### Finding the share of Sb replaced by Bi that sets the density of Ge2Sb2Te5 (Cm)

The density of Ge2Sb2Te5 (Cm) should come to 5.94 g/cm³, give or take 0.04 g/cm³. We vary the share of Sb replaced by Bi and compute the density with PBE in VASP 6.6.1. The search is limited to 0, 25, 50, 75 and 100 %. Runs at other settings are not possible.

First run: 50 %, giving 6.18 g/cm³.

Above target. With only one run the direction is unclear, so we test 0 %, which gives 5.83 g/cm³.

A straight line through the last two runs reaches the target near 16 %. The closest available setting is 25 %, which gives 6.01 g/cm³.

We found no setting within the tolerance. The target of 5.94 g/cm³ lies between the values for 0 % and 25 %. Of these, 25 % is closer, at 6.01 g/cm³. Interpolating between the two gives roughly 15 %.